Search for the pressure that brings the volume per atom of AlGa3P4 (Amm2) to 19.5 Å³, within 0.1 Å³, using PBEsol calculations in VASP. Calculations are limited to the settings 0, 1.5, 3, 4.5 and 6 GPa.

Began at 0 GPa and got 20.2 Å³.

As the value is too high and pressure lowers the volume per atom, the search moves to 1.5 GPa. This gives 19.8 Å³.

From a linear estimate the target lies at about 2.6 GPa. The run at 3 GPa, as near as is available, gives 19.5 Å³.

Inside the tolerance, so search finished. Total: three runs.